The uniaxial stress of Ge3SnO8 (C2/m) depends on the strain along [100] under uniaxial stress. The setting at which it reaches -4.65 GPa, within 0.60 GPa, is located here by calculations with rigid-ion Morse in LAMMPS. It should be understood that results can be obtained solely at -2, -1, +1 and +2 %.

The search begins at +1 %, where the value obtained is 2.86 GPa. The value obtained so far is too high. Since more stretching needs more tensile stress, the next run is made at -1 %, which gives -2.88 GPa. A straight line through the last two runs reaches the target at about -1.6 %. The nearest available setting is -2 %, which gives -5.79 GPa. The search ends without a setting that satisfies the tolerance. The closest result, -5.79 GPa, belongs to -2 %. The target of -4.65 GPa lies between the results for -2 % and -1 %, and a straight line between them meets it at about -1.6 %.